This search covers 12 films that contain germanium. The goal is an ionisation energy of 7.38 eV, within 0.20 eV. Each candidate is calculated in turn with PBE in GPAW 26.7.0.

The table below lists the mean nearest-neighbour distance of each candidate. These values come from earlier calculations.

```
candidate          crystal structure    film  mean nearest-neighbour distance (Å)
Ge2BiSbTe5(010)                   Cm   6.2 Å                                 2.79
In2Ge2O7(110)                   C2/m  15.9 Å                                 1.85
Mg6SiGeSn(100)                  Imm2   9.2 Å                                 2.74
GeSe2(010)                      Fdd2  10.1 Å                                 2.40
SrCaGe(001)                     Pnma  13.8 Å                                 3.09
ZrGeO4(010)                   P2_1/m   5.6 Å                                 1.84
Ba6SiGeI4(010)                  Fdd2   3.6 Å                                 3.27
Sc2GeTe3Se(010)                 Imm2   8.8 Å                                 2.72
Si3Ge2C(100)                   I-4m2   3.6 Å                                 2.10
GePbSe2(110)                  P4/mmm   6.0 Å                                 2.67
Ge2SnTeSe2(11-20)               P3m1   4.2 Å                                 2.67
CsGeBr2Cl(010)                    Cm  12.0 Å                                 2.72
```

The choice of candidate relies on earlier results for films that contain germanium. In those results, the ionisation energy is mostly lower where the mean nearest-neighbour distance is larger.

Candidate one is Sc2GeTe3Se(010). Its calculated ionisation energy is 4.63 eV. The result is below the target. The next candidate should have a smaller mean nearest-neighbour distance. That is In2Ge2O7(110), at 1.85 Å, which gives 7.37 eV. This crystal is the one that was searched for.